Which of 12 crystals that contain vanadium has a bulk modulus of 116.0 GPa within 5.0 GPa? Candidates calculated in turn with SevenNet-0 using SevenNet. Known values of formation energy from previous calculations, per candidate:

| candidate | formation energy (eV/atom) |
|---|---|
| TiVSi4 (Amm2) | −0.4788 |
| VMnAs2 (P-3m1) | −0.3514 |
| Zr2Ti2VN5 (R-3m) | −1.5117 |
| ZrVRuSi2 (I-4m2) | −0.7158 |
| VAg3 (Cu3Au type) | 0.2789 |
| Nb3V3Ga2 (R32) | −0.1663 |
| Ta2VCo6Ni3 (R3m) | −0.2538 |
| ErVC2 (R-3m) | −0.3975 |
| TaVCN (R-3m) | −0.7906 |
| HfVN2 (Pmmm) | −1.3141 |
| NbVZn6 (P4/mmm) | −0.0995 |
| TaVSi4 (C2/m) | −0.3854 |

Among crystals that contain vanadium, those with a higher formation energy have mostly had a lower bulk modulus in earlier results, so the search uses formation energy as a guide.

First candidate: Ta2VCo6Ni3. Bulk modulus: 227.2 GPa. Too high, so the search moves to a higher formation energy. VAg3, with 0.2789 eV/atom, gives 107.5 GPa. To bring the result up, NbVZn6 is calculated next, with a lower formation energy of −0.0995 eV/atom. It gives 116.9 GPa. This crystal fits. No further candidates checked.